Selecting among crystals of space group Fm-3m a crystal with a prescribed maximum zone-centre phonon frequency without LO shift

Using PBEsol in the unnamed plane-wave code, the maximum zone-centre phonon frequency without LO shift is calculated for one candidate after another, in order to find which of 11 crystals of space group Fm-3m reaches 569.45 cm⁻¹ within 20.00 cm⁻¹.

The values of mean nearest-neighbour distance from earlier calculations are collected in the following table.

```
candidate,mean nearest-neighbour distance (Å)
Rb2SnCl6,2.6961
Ba2GaOsO6,2.1460
Cs2AlAgCl6,2.6271
K2OsBr6,2.7252
Cs2OsBr6,2.7598
Ba2AlRuO6,2.1179
Rb2OsBr6,2.7386
Ba2LuSbO6,2.2035
Cs2ZrF6,2.2876
MgSn2TeO6,2.1093
AlPd7,2.7309
```

The choice is guided by earlier results for crystals of space group Fm-3m: where the mean nearest-neighbour distance is larger, the maximum zone-centre phonon frequency without LO shift mostly takes a smaller value.

For Cs2AlAgCl6, the first candidate, the calculation gives 314.74 cm⁻¹. To raise the result, the search moves to a smaller mean nearest-neighbour distance: Cs2ZrF6, with 2.2876 Å, gives 568.76 cm⁻¹. As this agrees with the target value of 569.45 cm⁻¹ within the tolerance, this crystal is the one sought.